At which share of Al replaced by In does LaAl3Pd2 (P6/mmm) reach a lattice parameter c of 4.260 Å, to within 0.003 Å? This is settled by PBEsol calculations run in VASP. Only 0, 5.56, 11.11 and 16.67 % are available as settings for the runs.

Run 1, at 16.67 %, comes out at 4.268 Å. With the starting run at the edge of the range and its value too high, all remaining candidates lie on one side. Result for 11.11 %: 4.254 Å. Closing this search with no hit. Best result is 4.254 Å from 11.11 %. The target, 4.260 Å, falls between the results for the adjacent settings 11.11 % and 16.67 %, and a straight line between them would reach it near 13.5 %.